The density of BaO2 (I4/mmm) should reach 5.47 g/cm³, within 0.01 g/cm³. The strain along [110] under uniaxial stress needed for this is found from PET-OMat-S calculations in UPET. Calculations are available only at the following settings: -1.5, 0, +1.5 and +3 %.

A first run is made at 0 %. It gives 5.43 g/cm³. The result is too low, and because stretching a crystal usually lowers its density, the next setting is −1.5 %. It yields 5.47 g/cm³. The value falls inside the tolerance around the target, 5.47 g/cm³, and the search ends.